The goal is a linear thermal expansion coefficient at 300 K of 8.8 ×10⁻⁶/K, within 0.3 ×10⁻⁶/K, and the candidates are 8 crystals of space group I4/mmm that contain germanium. Calculations with PBEsol in VASP 6.6.1 are done for one candidate at a time.

From earlier calculations, the Debye temperature is already known for each candidate. The values are as follows.

```
candidate  elastic Debye temperature (K)
CaRu2Ge2                           341.9
MoGe2                              530.3
SrRh2Ge2                           351.1
CaCo2Ge2                           426.4
SrAg2Ge2                           273.2
CaNi2Ge2                           339.6
SrCu2Ge2                           330.0
YRu2Ge2                            350.4
```

Among crystals of space group I4/mmm that contain germanium, a higher Debye temperature has mostly gone together with a smaller linear thermal expansion coefficient at 300 K in earlier results, and the search uses this to choose the next candidate. First, YRu2Ge2 is calculated, giving 7.8 ×10⁻⁶/K. The result is below the target. We therefore move to a crystal with a lower Debye temperature, namely SrCu2Ge2 (330.0 K), which gives 16.0 ×10⁻⁶/K. This is too high, so the next candidate has a higher Debye temperature: CaRu2Ge2, whose Debye temperature is 341.9 K. It gives 8.6 ×10⁻⁶/K. This crystal meets the requirement, and the search ends here.